A target electron affinity among films that contain aluminium

The search covers 16 films that contain aluminium and seeks an electron affinity of 2.23 eV, within 0.06 eV. The electron affinity of each candidate is calculated separately with LDA in CP2K. All calculations start from structures relaxed beforehand with PBEsol. For each candidate, the band gap is known from earlier calculations and is given below.

| candidate | crystal structure | film | band gap (eV) |
|---|---|---|---|
| Al2CS(11-20) | R3m | 6.9 Å | 1.043 |
| AlInCu2O4(10-10) | P-3m1 | 10.6 Å | 0.374 |
| Al3AsP2(11-20) | P3m1 | 7.8 Å | 1.218 |
| Al3InBi3As(010) | Cm | 11.1 Å | 0.405 |
| Al2Ga2P2NCl3(100) | – | 10 Å, N at the surface | 2.010 |
| AlGaPN(11-20) | P3m1 | 3.5 Å | 2.407 |
| ScAl2InO6(10-10) | P-3m1 | 11.2 Å | 1.808 |
| Y2ScAlO6(11-20) | P-6m2 | 5.3 Å | 2.921 |
| InAlN2(110) | I-42d | 8.3 Å | 0.915 |
| AlN(11-20) | wurtzite | 4.7 Å | 2.108 |
| AlGa2SbAs2(11-20) | P3m1 | 8.3 Å | 0.817 |
| InAlSb2(11-20) | P3m1 | 8.9 Å | 0.998 |
| Al2GaAs3(100) | I-4m2 | 6.0 Å | 0.238 |
| AlAgO2(11-20) | R-3m | 7.2 Å | 1.412 |
| Al2Ga2P3Cl3(100) | – | 10 Å, P at the surface | 1.196 |
| Al3In2As5(11-20) | R3m | 8.3 Å | 1.134 |

For films that contain aluminium, earlier results indicate that the band gap and the electron affinity mostly move in opposite directions: a larger band gap tends to accompany a smaller value of electron affinity. The choice of candidates follows this. The search starts with AlGaPN(11-20), whose electron affinity comes out as 3.44 eV. This result is too high, so the next candidate has a larger band gap: Y2ScAlO6(11-20), with 2.921 eV. It gives 2.24 eV. This is the crystal that was looked for, and the search ends.